For Zr2TiMoN4 (I-4m2), the biaxial strain in the (001) plane was varied to bring the volume per atom to 10.91 Å³, within 0.03 Å³. Each run was a PBEsol calculation in the unnamed plane-wave code. For this question, the available settings were -2, -1, 0, +1 and +2 %, and each run used one of these values.

The first setting tried was 0 %, and the result was 10.71 Å³. At this point the value was too low. From physics, stretching a crystal usually gives it more volume. Following this, +1 % was run next and gave 10.89 Å³. This met the target of 10.91 Å³ within the tolerance, so the search was complete.